## Which of the crystals that contain indium has the wanted formation energy

Among 13 crystals that contain indium, we look for a formation energy of −2.75 eV/atom, within 0.10 eV/atom. Calculations with PBE+U in VASP handle one candidate at a time. The mean atomic mass of each candidate is known in advance, as the table shows:

```
candidate,structure,mean atomic mass (u)
GdIn7Pt2,I4/mmm,135.12
Eu2DyIn3Pb2,Cmcm,153.16
RbCrIn2F10,Pmma,39.79
EuInAg5,Pnma,115.16
V2AlInO8,P-3m1,30.97
Eu2InAu2,P4/mbm,162.54
V3In3Ni2O14,P31m,38.12
RbInNiF6,Imma,41.44
Gd2InAg2,P4/mbm,129.01
KInNiF6,Imma,36.29
SrCrInO4,Pnma,45.49
GdIn8TlSe6,I4/m,109.63
V2In3Co3O14,Cm,38.51
```

Earlier results for crystals that contain indium show a pattern. Those with a higher mean atomic mass mostly have a higher formation energy. That helps steer the search.

We start with V2In3Co3O14. The calculation gives −1.69 eV/atom. That is too high, so the next candidate should have a lower mean atomic mass. The choice is KInNiF6, whose mean atomic mass is 36.29 u. It gives −2.73 eV/atom. This crystal matches −2.75 eV/atom closely enough. The search is over.